### Candidates among crystals that contain oxygen for a chosen shear modulus

The aim is to find which of 11 crystals that contain oxygen has a shear modulus of 30.5 GPa, to within 4.0 GPa. The shear modulus is calculated for one candidate at a time with PBEsol in VASP 6.6.1.

For reference, the table below lists the formation energy of every candidate from previous calculations.

```
candidate	structure	formation energy (eV/atom)
YBiO3	P3m1	-2.43
KBa2BrO6	Fm-3m	-1.51
LuScAl2O6	Fm-3m	-3.13
Rb2TaNbO6	Fm-3m	-2.63
ZnCdO2	I4_1/amd	-1.19
CaZn3O4	Amm2	-1.78
Ca4S3O	Pm-3m	-2.24
Ca6Si2SO	C2/m	-1.25
Y2HfTiO7	Imma	-3.57
MgZn3Cd2O6	P31m	-1.51
Y2InCu3O6	C2/m	-2.01
```

For crystals that contain oxygen, previous results suggest that the shear modulus is mostly lower when the formation energy is higher, and the candidates are chosen with this in mind.

The search starts with CaZn3O4, which gives 24.5 GPa. The result falls short of the target, so a crystal with a lower formation energy is needed. Y2InCu3O6, with -2.01 eV/atom, gives 32.7 GPa. This is the crystal that matches 30.5 GPa, so the search finishes here.